Which share of Ni replaced by Pd gives Ni2CuSn (Heusler) a density of 9.9 g/cm³, to within 0.1 g/cm³? Calculations with PBEsol in VASP 6.6.1 are used to find out. Consider only 0, 25, 50, 87.5 and 100 %, since runs at any other setting are not possible here.

Start with 50 %. The result is 10.2 g/cm³.

The result exceeds the target. With only one run the direction is unknown, so we calculate at 25 % as well and obtain 9.9 g/cm³. The value is accepted. In total, two runs were made.